To find a minimum direct gap of 3.25 eV, within 0.20 eV, among 15 crystals that contain indium, I ran HSE06 calculations in VASP 6.6.1 for one candidate after another. Structural relaxation was carried out separately, with r2SCAN, prior to these calculations. Each candidate's mean atomic mass, which was available beforehand, is given below.

```json
[
  {"candidate": "In2CdGeP4", "structure": "I-42m", "mean atomic mass (u)": 67.32},
  {"candidate": "NbInO4", "structure": "I-4m2", "mean atomic mass (u)": 45.29},
  {"candidate": "GaIn2Sb2P", "structure": "I-4m2", "mean atomic mass (u)": 95.64},
  {"candidate": "Al2GaInSb4", "structure": "P3m1", "mean atomic mass (u)": 90.69},
  {"candidate": "GaIn2SbAs2", "structure": "I-4m2", "mean atomic mass (u)": 95.16},
  {"candidate": "Al2GaInS6", "structure": "P-6m2", "mean atomic mass (u)": 43.09},
  {"candidate": "ScInN2", "structure": "Pmmn", "mean atomic mass (u)": 46.95},
  {"candidate": "In4GeO8", "structure": "C2/m", "mean atomic mass (u)": 50.76},
  {"candidate": "In3SbAsP", "structure": "Imm2", "mean atomic mass (u)": 95.35},
  {"candidate": "Ga2In4As3P3", "structure": "P3m1", "mean atomic mass (u)": 76.37},
  {"candidate": "ScInO3", "structure": "C2/m", "mean atomic mass (u)": 41.55},
  {"candidate": "Cs2InAgBr6", "structure": "Fm-3m", "mean atomic mass (u)": 96.79},
  {"candidate": "Al3InO6", "structure": "C2/m", "mean atomic mass (u)": 29.18},
  {"candidate": "Ga5In3N8", "structure": "P3m1", "mean atomic mass (u)": 50.32},
  {"candidate": "GaInN2", "structure": "Pna2_1", "mean atomic mass (u)": 53.14}
]
```

Among crystals that contain indium, a higher mean atomic mass has generally gone together with a smaller minimum direct gap in earlier results. The selection here is guided accordingly.

Starting with GaIn2Sb2P, the result is 0.35 eV.

Since the result is below the target, I chose a crystal with a lower mean atomic mass, namely In4GeO8 (50.76 u), which gave 2.94 eV.

A linear estimate from the last two results points to a mean atomic mass near 45.39 u. The closest remaining candidate is NbInO4, at 45.29 u, which gives 3.80 eV.

Draw a straight line through the last two points. It reaches the target at a mean atomic mass of roughly 48.79 u. Ga5In3N8, at 50.32 u, is the closest match left. It gives 1.27 eV.

A linear estimate from the last two points places the target near a mean atomic mass of 46.38 u. The closest remaining candidate is ScInN2, at 46.95 u, which yielded 3.18 eV.

The result agrees with 3.25 eV, which identifies this crystal as the one sought.